**Search over biaxial strain in the (001) plane for a chosen band gap of ZrHf3O8 (Amm2)**

This search looks for the biaxial strain in the (001) plane at which the band gap of ZrHf3O8 (Amm2) equals 4.324 eV within 0.020 eV. Each run is an LDA calculation in Quantum ESPRESSO. The geometries come from a prior relaxation carried out with PBE. The workflow only runs at a fixed set of settings, so I can choose among -0.75, 0, +0.75 and +1.5 % and no other values.

I start at +0.75 %, which gives 4.187 eV. Too low so far. I need a second point to see the direction, and the run at 0 % gives 4.335 eV. The value is within the tolerance, which completes the search in two runs.